**Candidates from crystals of four elements with a required bulk modulus**

Which of 14 crystals of four elements has a bulk modulus of 75 GPa, within 1 GPa? To find out, we calculate the bulk modulus of one candidate after another with LDA in CP2K.

The table below gives the mean nearest-neighbour distance of the candidates, as obtained in earlier calculations.

| candidate | structure | mean nearest-neighbour distance (Å) |
|---|---|---|
| InCuSeS | Pmm2 | 2.35 |
| CrAgTeSe | R3m | 2.61 |
| ZrTiPTe2 | R3m | 2.62 |
| CdSnTeSe | Pm | 2.85 |
| Cd4TeSeS2 | P3m1 | 2.56 |
| AlGaSbAs | R3m | 2.49 |
| GaInTeSe | P3m1 | 2.61 |
| Al2Ga2Sb3As | R3m | 2.56 |
| AlIn2AsP2 | I-4m2 | 2.47 |
| YInAg2Se4 | I-4 | 2.60 |
| Zn2HgSeS2 | P3m1 | 2.37 |
| GeSb2Te2Se2 | R3m | 2.84 |
| MgZn2Cd3Te6 | P31m | 2.69 |
| CuAsPCl | P3m1 | 2.44 |

Since earlier results for crystals of four elements show that a larger mean nearest-neighbour distance mostly goes with a lower bulk modulus, the mean nearest-neighbour distance serves as a guide in this search.

1. For CuAsPCl, the first crystal calculated, the result is 52 GPa.
2. To bring the value up, we go to a smaller mean nearest-neighbour distance. The candidate InCuSeS, at 2.35 Å, gives 75 GPa.

The search is complete after two runs, with this crystal as the result.